Calculations with PBEsol in PySCF are made for one candidate at a time, to find which of 12 crystals of three elements has a minimum direct gap of 3.6 eV within 0.1 eV. The geometries were taken from an earlier relaxation with PBE. Values of the mean atomic mass are known for all candidates and are summarised below.

```
candidate         mean atomic mass (u)
TiGeO3 (P4mm)                     33.7
ZnPbSe2 (P3m1)                   107.6
La2Se2S (P-6m2)                   93.6
BaCd2P2 (P-3m1)                   84.8
ZnHgS2 (P3m1)                     82.5
AlBN2 (P-4m2)                     16.5
HfSiO4 (Cmmm)                     45.1
Cs2ZrCl6 (Fm-3m)                  63.3
ZrTiO4 (P-4m2)                    33.8
Rb2ZrCl6 (Fm-3m)                  52.8
BaTiO3 (R3m)                      46.6
Nb2Pd3Se8 (Pbam)                  87.4
```

Among crystals of three elements, a smaller minimum direct gap is mostly seen where the mean atomic mass is higher, according to earlier results. This guides the selection.

The search starts with ZnPbSe2, giving 1.2 eV. The value lies below the target. The next candidate, Rb2ZrCl6, has a lower mean atomic mass (52.8 u) and yields 3.5 eV. This crystal matches the target of 3.6 eV, and the search is stopped.